Which of 12 crystals that contain tellurium has a formation energy of -1.397 eV/atom, within 0.040 eV/atom? The formation energy is calculated with PBE in GPAW, one candidate at a time. The mean atomic mass of each candidate is already known:

```json
[
  {"candidate": "Cs2Te3", "structure": "Cmc2_1", "mean atomic mass (u)": 129.72},
  {"candidate": "ZnTe", "structure": "wurtzite", "mean atomic mass (u)": 96.49},
  {"candidate": "GaHgTeSe", "structure": "C2", "mean atomic mass (u)": 119.22},
  {"candidate": "Sc2GeTe4", "structure": "Cccm", "mean atomic mass (u)": 96.13},
  {"candidate": "Ag2Bi2Te3S3", "structure": "Cm", "mean atomic mass (u)": 111.27},
  {"candidate": "Na6SiTe", "structure": "P-6m2", "mean atomic mass (u)": 36.70},
  {"candidate": "CdHg2Te2S", "structure": "P3m1", "mean atomic mass (u)": 133.47},
  {"candidate": "Cs4Cu6Te5", "structure": "P31m", "mean atomic mass (u)": 103.39},
  {"candidate": "Zn3CdTe4", "structure": "P3m1", "mean atomic mass (u)": 102.37},
  {"candidate": "Ge2Sb2Te5", "structure": "Cm", "mean atomic mass (u)": 114.09},
  {"candidate": "Sc2GeTe2Se2", "structure": "Imm2", "mean atomic mass (u)": 82.24},
  {"candidate": "Na8TeSeO10", "structure": "P1", "mean atomic mass (u)": 27.52}
]
```

Earlier results for crystals that contain tellurium show that those with a higher mean atomic mass mostly have a higher formation energy, and this guides the choice. Calculated first, Na6SiTe gives a formation energy of -0.265 eV/atom. That is too high, so a crystal with a lower mean atomic mass comes next: Na8TeSeO10, with 27.52 u. It gives -1.407 eV/atom. This crystal is the one that was looked for, so the search ends here.